# Finding a crystal with a target formation energy among crystals that contain iodine

We look for a crystal among 10 crystals that contain iodine with a formation energy of −1.40 eV/atom, to within 0.04 eV/atom. Each candidate is calculated separately, using PET-OMat-S in UPET. The following table gives the mean nearest-neighbour distance for each candidate, as obtained in earlier calculations.

| candidate | mean nearest-neighbour distance (Å) |
|---|---|
| Ag2IBr (P4/nmm) | 2.88 |
| Cs2ZrI6 (Fm-3m) | 3.19 |
| Ca2I3Br (C2/m) | 3.04 |
| Y3Si2I (P-3m1) | 2.92 |
| CsGeI2Br (C2) | 3.13 |
| MnGaS2I (P2/m) | 2.51 |
| CsMnI3 (P6_3/mmc) | 3.17 |
| Cs2MnNiI6 (P-3m1) | 3.07 |
| La2Cu2I (P-6m2) | 2.93 |
| TlGeI3 (R3m) | 2.91 |

In earlier results for crystals that contain iodine, the formation energy has mostly been lower where the mean nearest-neighbour distance is larger, so the mean nearest-neighbour distance serves as a guide for picking candidates. The first candidate is CsMnI3, and its formation energy comes out as −1.05 eV/atom. The target lies below this result, so the search continues with Cs2ZrI6, which has a larger mean nearest-neighbour distance of 3.19 Å. It yields −1.41 eV/atom. That settles it after two runs: this crystal is the one we were looking for.